# Reaching a set effective hole mass in WMoSe2S2 (Pm) by adjusting the biaxial strain in the (001) plane

This section searches for the biaxial strain in the (001) plane at which WMoSe2S2 (Pm) has an effective hole mass of 0.97 mₑ, within 0.02 mₑ. The runs use PBE+D3(BJ) in VASP. The data set covers -4.5, -3, -1.5 and 0 % and no intermediate settings.

First, at 0 %: 0.75 mₑ.

A first run at the edge of the range gave a value that was too low. Because settings remain on one side only, −1.5 % is tried next. It gives 0.85 mₑ.

Following a straight line through the last two points, the target should be reached near −3.3 %. At −3 %, the closest available setting, the result is 0.96 mₑ.

The run at −3 % meets the target with 0.96 mₑ. In total, three runs were needed.